A crystal with a band gap of 1.746 eV, within 0.070 eV, was sought among 10 crystals that contain tin. The band gap was calculated for one candidate after another with PBE in Quantum ESPRESSO.

The mean nearest-neighbour distance of each candidate is known from earlier calculations and is listed below.

| candidate | structure | mean nearest-neighbour distance (Å) |
|---|---|---|
| SiGe2SnO8 | P2 | 1.8624 |
| GeSnTe2 | P4/mmm | 3.1105 |
| AgPdSn8 | C222 | 2.8387 |
| CaLaSn2O6 | R32 | 2.1947 |
| InCuSn2O6 | R3 | 2.0623 |
| TiSn2O6 | C222 | 1.8746 |
| Ge2SnTe3 | I4/mmm | 2.9917 |
| SnO2 | fluorite | 2.2299 |
| Si3GeSn2N8 | Pm | 1.8000 |
| Mg2GeSnO4 | Pm | 2.0112 |

Earlier results for crystals that contain tin show that those with a larger mean nearest-neighbour distance mostly have a smaller band gap, and this was used to guide the choice of candidates. First, SnO2 was calculated, with a result of 0.000 eV. Too low, so the search moved to a smaller mean nearest-neighbour distance, choosing Si3GeSn2N8 at 1.8000 Å. It gave 1.819 eV. The last two results, joined by a straight line, reach the target at a mean nearest-neighbour distance of about 1.8173 Å. The candidate nearest to this, SiGe2SnO8 (1.8624 Å), gave 1.867 eV. The result for SiGe2SnO8 moved away from the target, against the rule of thumb, so the mean nearest-neighbour distance is not all that counts. The search was continued. To bring the result down, Mg2GeSnO4 was taken next, as its mean nearest-neighbour distance of 2.0112 Å is larger. It gave 1.741 eV. This lies within the tolerance, and the search was stopped after four runs, with this crystal as the result.